Calculations with PBE+D3(BJ), performed in VASP 6.6.1, were used to establish at which biaxial strain in the (0001) plane the mean nearest-neighbour distance of TiReMo2S8 (P3m1) came to 2.413 Å within a tolerance of 0.001 Å. The calculations were restricted to 0, +1, +2 and +3 %, and no other settings were available.

At 0 %, the initial calculation yielded 2.399 Å.

The current value was too low, and because stretching a crystal usually moves its atoms apart, the search turned to the side this implied. At +2 % the result was 2.413 Å. As this was within the tolerance, the search stopped at that point.